For Ge3Sn5O8 (Imm2), the question is which biaxial strain in the (001) plane gives a band gap of 0.61 eV within 0.02 eV. Each run is an r2SCAN+rVV10 calculation in the unnamed code. The entries for this crystal cover 0, +0.75, +1.5 and +2.25 % and no other settings.

The first run, at 0 %, gives 0.37 eV. Because the first run, at the end of the range, gave too low a value, all remaining candidates lie on one side. The next is +1.5 %, with a result of 0.62 eV. This is within the tolerance of the target, and the search ends after two runs.